### A search over the strain along [0001] under uniaxial stress for a given volume per atom of MnSe (NiAs type)

Using PBEsol in GPAW 26.7.0, we searched for the strain along [0001] under uniaxial stress at which the volume per atom of MnSe (NiAs type) equalled 17.62 Å³ within 0.01 Å³. The available settings were -0.5, 0, +0.5 and +1 %, and no calculations were made between or beyond them.

We began at +0.5 % and obtained 17.70 Å³. Given a value that was too high, and given that stretching a crystal usually gives it more volume, the search moved to -0.5 %. The calculation returned 17.63 Å³. The result was close enough to 17.62 Å³, within the tolerance, and the search stopped here.